### Finding a target minimum direct gap among crystals that contain tellurium

Among 16 crystals that contain tellurium, one with a minimum direct gap of 0.228 eV ± 0.050 eV is to be found. LDA calculations in GPAW are made for one candidate at a time. The crystal structures had been relaxed with r2SCAN+D3(BJ) before these calculations.

For each candidate, the mean atomic mass is known beforehand. These values are listed here.

| candidate | mean atomic mass (u) |
|---|---|
| W2TeSe2S (Cm) | 114.2 |
| Mg2In2Te2Se3 (P-3m1) | 85.6 |
| Ga4TeSe3 (P-3m1) | 80.4 |
| TeBr2 (rutile) | 95.8 |
| Bi2Te2S (Cm) | 141.0 |
| W2TeS3 (C2/m) | 98.6 |
| Bi2Sb4Te8Se (Cm) | 133.7 |
| W3MoTe2Se6 (Pmm2) | 114.7 |
| GaTe (P6_3/mmc) | 98.7 |
| Ga3SbTe4Se2 (Pm) | 99.9 |
| TeH8C13 (P2/c) | 13.3 |
| TeI (Aea2) | 127.2 |
| Ga2TeSe (P3m1) | 86.5 |
| Hg4TeSO8 (P2) | 77.9 |
| Mo2TeSeS2 (P3m1) | 77.1 |
| TeH5C9ClO (P-1) | 17.2 |

For crystals that contain tellurium, earlier results indicate that the minimum direct gap is mostly smaller when the mean atomic mass is higher. This trend was applied when selecting candidates.

The search is started with W2TeSe2S. Its minimum direct gap is found to be 1.202 eV. The value lies above the target, and a candidate with a higher mean atomic mass is taken: Bi2Sb4Te8Se (133.7 u), which gives 0.223 eV. The search is complete at this point. The crystal sought is this one, found after two runs.